Here 8 crystals that contain silicon are searched for a density of 7.2 g/cm³, within 0.2 g/cm³. AM05 runs in SIESTA 5.4.2 take them one after another. Candidates with their known mean atomic mass:

| candidate | mean atomic mass (u) |
|---|---|
| MoSiAs (P4/nmm) | 66 |
| ZrHfSiB (P4/mmm) | 77 |
| ZrSiO4 (Cmmm) | 31 |
| In2Si2O7 (C2/m) | 36 |
| Si3N4 (I-43d) | 20 |
| Si5Ge2C3 (R3m) | 32 |
| ZnSiN2 (R3m) | 30 |
| Si3CO8 (P3m1) | 19 |

Earlier results for crystals that contain silicon show that a higher mean atomic mass mostly goes with a higher density. This guides the choice.

First up: In2Si2O7. Result: 4.9 g/cm³. Below target, so MoSiAs is chosen for its higher mean atomic mass of 66 u. It yields 7.2 g/cm³. The search ends here, after two runs. This crystal is the one sought.